**A target estimated Vickers hardness among crystals that contain silicon**

For a set of 12 crystals that contain silicon, the task is to find one with an estimated Vickers hardness of 10.4 GPa, within 0.6 GPa. Candidates are calculated one by one with PBEsol in the unnamed plane-wave code.

For each candidate, the formation energy was already available from earlier calculations:

```
candidate,formation energy (eV/atom)
Si4GeC5 (I-4),-0.145
SiGe4SnN8 (Pm),-0.204
Si3N4 (I-43d),-1.135
SiGe11 (P3m1),0.020
Si7Ge (Pm),0.014
SiGeSn4N8 (Pm),-0.018
Si7Ge5 (P3m1),0.017
Si6SnC (Pm),0.164
Si5GeSn2 (Cmm2),0.103
Si2Ge2SnC (P3m1),0.266
Si2GeSn (P31m),0.084
SiSn (Pmm2),0.150
```

Earlier results for crystals that contain silicon show that those with a higher formation energy mostly have a lower estimated Vickers hardness. This was used to guide the choice of the next candidate.

The first candidate is Si7Ge5, and its estimated Vickers hardness comes out as 8.7 GPa. Since the value is too low, the next candidate is SiGeSn4N8, with a lower formation energy of -0.018 eV/atom. Its result is 6.4 GPa. Against the rule of thumb, SiGeSn4N8 gives a result further from the target. The formation energy alone therefore does not decide the outcome, and the search goes on. Since the value is too low, the next candidate is SiGe4SnN8, with a lower formation energy of -0.204 eV/atom. Its result is 10.4 GPa. This crystal meets the target within the tolerance, which ended the search after three runs.